KSrZrNbO6 (P4/nmm): solving for the biaxial strain in the (001) plane that yields a given volume per atom

This search looks for the biaxial strain in the (001) plane that brings the volume per atom of KSrZrNbO6 (P4/nmm) to 14.077 Å³ within 0.020 Å³, using UPET 0.3.1 with PET-MAD-S 1.6. Calculations are possible at 0, +0.75, +1.5 and +2.25 %, and at no other settings.

The first run, at 0 %, gives 13.581 Å³. Running +0.75 % next gives 13.739 Å³. This setting was chosen because the value was too low and stretching a crystal usually gives it more volume.

Drawing a straight line through the last two points puts the target near +2.35 %. We run at +2.25 %, the closest setting we can use, and get 14.065 Å³. Since the value is within the tolerance, the workflow stops at this point.